For Sn4Se3S5 (Cm), we search for the share of Se replaced by Te at which the volume per atom equals 25.0 Å³ within 0.1 Å³. All runs use PBEsol in VASP. Only 0, 33.3, 66.7 and 100 % are available as settings for the runs.

A first run at 100 % returns 26.4 Å³. The run at the extreme setting returns a value above the target. This leaves settings on one side only, and the next candidate there is 66.7 %. It yields 25.9 Å³. A linear estimate puts the target at about 7 %. The closest available setting is 0 %, which yields 24.4 Å³. The linear estimate from the last two runs points to about 27 %. We run at 33.3 %, the closest available setting, and obtain 25.1 Å³. We accept this result, since it falls within the tolerance around the target 25.0 Å³. The search ends after four runs.